### Finding the share of Pb replaced by Sn at which LaPb3 (Cu3Au type) reaches a given formation energy

The question is at which share of Pb replaced by Sn the formation energy of LaPb3 (Cu3Au type) reaches -0.4452 eV/atom, within 0.0040 eV/atom. I answered it with PBE calculations in CP2K. We can only run the calculations at 0, 33.3, 66.7 and 100 %.

The first run, at 33.3 %, gives -0.4688 eV/atom. Too low. One point does not tell which way to move, so the next run is at 0 % and gives -0.4463 eV/atom. That is close enough to -0.4452 eV/atom, so no further runs are needed.